**Solution: the pressure needed for a given lattice parameter c of ZrIn2S2N2 (P-6m2)**

At which pressure does the lattice parameter c of ZrIn2S2N2 (P-6m2) reach 11.187 Å, within 0.010 Å? Calculations with PBE in GPAW 26.7.0 answer this. The available settings are 0, 2, 4 and 8 GPa, and no other values can be run.

Starting at 0 GPa, we obtain 11.427 Å. The value so far is too high. Since pressure usually shortens the lattice parameters, the next setting to try is 2 GPa, which gives 11.361 Å. From a straight line through the two latest points, the target should be near 7.3 GPa. At 8 GPa, the nearest possible setting, we get 11.190 Å. The search is therefore complete after three runs, with the result within the tolerance.